The question here is which biaxial strain in the (001) plane brings the volume per atom of La2Ti2O7 (Fd-3m) to 12.517 Å³ within 0.020 Å³. It is answered with PBEsol calculations in VASP. At settings other than -1, 0, +1 and +2 %, no runs could be done.

At 0 %, the first calculation gives 12.662 Å³.
Up to this point the value was too high. It is known that stretching a crystal usually gives it more volume, so the search moved to -1 % and obtained 12.520 Å³.
This meets the target within the tolerance, which ended the search.